We asked at which strain along [100] under uniaxial stress the density of WMoSi4 (C2/m) reaches 8.07 g/cm³, to within 0.01 g/cm³, and answered this with PBEsol calculations in GPAW. Only the settings -2, -1, 0, +1 and +2 % are accessible in these calculations.

Starting at 0 %, we obtain 8.12 g/cm³.

At this point the value is too high. It is known that stretching a crystal usually lowers its density. Following this, we chose +2 %, which gives 8.01 g/cm³.

Fitting a straight line to the last two points gives an estimate of about +0.9 %. The next run is at the nearest available setting, +1 %, and gives 8.07 g/cm³.

This is within the tolerance, so the search is complete.

The table below lists all runs described above, in the order in which they were carried out.

| strain (%) | density (g/cm³) |
|---|---|
| 0 | 8.12 |
| 2 | 8.01 |
| 1 | 8.07 |